## How the biaxial strain in the (100) plane changes the mean nearest-neighbour distance of ZrHf2TiN4 (P2/m)

We want the mean nearest-neighbour distance of ZrHf2TiN4 (P2/m) to equal 2.205 Å, within 0.002 Å. The setting we vary is the biaxial strain in the (100) plane. Each run is a PBEsol calculation in VASP. Only the following settings can be chosen for a run: -2, -1, 0, +1 and +2 %.

At 0 %, the first calculation yields 2.213 Å. The current value is too high. Here the physics helps, since stretching a crystal usually moves its atoms apart. The next setting is therefore -2 %. It gives 2.196 Å. A straight line through the two latest points crosses the target at roughly -0.9 %. So we go to -1 %, the nearest setting. This gives 2.205 Å. This result is within the tolerance. No more runs are needed.